### Searching among crystals of space group Cmmm that contain platinum for a given net spin moment per atom

With PBE in FLEUR, the net spin moment per atom of 10 crystals of space group Cmmm that contain platinum is calculated in turn to find one within 0.1 μB of 0.5 μB. Before these calculations, all structures had been relaxed with PBEsol.

Earlier calculations give the density of states near the Fermi level of each candidate:

```json
[
  {"candidate": "Fe4Co5Pt", "DOS within 0.2 eV of the Fermi level (states/eV per atom)": 0.91},
  {"candidate": "Mn2Ni5Pt", "DOS within 0.2 eV of the Fermi level (states/eV per atom)": 0.98},
  {"candidate": "Fe2CoPt", "DOS within 0.2 eV of the Fermi level (states/eV per atom)": 0.90},
  {"candidate": "Fe2Ni5Pt", "DOS within 0.2 eV of the Fermi level (states/eV per atom)": 0.76},
  {"candidate": "Ni3Pt", "DOS within 0.2 eV of the Fermi level (states/eV per atom)": 1.53},
  {"candidate": "Ni5Pd2Pt", "DOS within 0.2 eV of the Fermi level (states/eV per atom)": 1.54},
  {"candidate": "Fe2NiPt", "DOS within 0.2 eV of the Fermi level (states/eV per atom)": 0.61},
  {"candidate": "Fe7Pt", "DOS within 0.2 eV of the Fermi level (states/eV per atom)": 0.65},
  {"candidate": "Co2Ni5Pt", "DOS within 0.2 eV of the Fermi level (states/eV per atom)": 1.42},
  {"candidate": "Co2NiPt3", "DOS within 0.2 eV of the Fermi level (states/eV per atom)": 1.06}
]
```

Earlier results for crystals of space group Cmmm that contain platinum show that those with a higher density of states near the Fermi level mostly have lower values of net spin moment per atom. This guides the choice. The first candidate is Co2NiPt3, with a net spin moment per atom of 0.9 μB. The value is too high, so Co2Ni5Pt is tried next for its higher density of states near the Fermi level of 1.42 states/eV per atom. It gives 0.9 μB. This is above the target. A candidate with a higher density of states near the Fermi level should help, and Ni5Pd2Pt has one, at 1.54 states/eV per atom. Its result is 0.6 μB. Being close enough to 0.5 μB, this crystal ends the search.